### Strain along [010] under uniaxial stress as a route to a target band gap in CsAlTeSe (Fmmm)

At which strain along [010] under uniaxial stress does the band gap of CsAlTeSe (Fmmm) reach 3.711 eV, within 0.008 eV? Calculations with PBE0@PBE in GPAW 26.7.0 answer this. Before these calculations, the structures were relaxed with another method, PBE. Runs could be performed at -1.5, 0, +1.5 and +3 % and at no other settings.

To begin with, a run at 0 % gives 3.613 eV. The value falls short of the target, and with only one run the direction is unknown. A second run at +3 % gives 3.715 eV.

The result falls within the tolerance, which concluded the search. By interpolation, the value would be exactly 3.711 eV at about +2.88 %.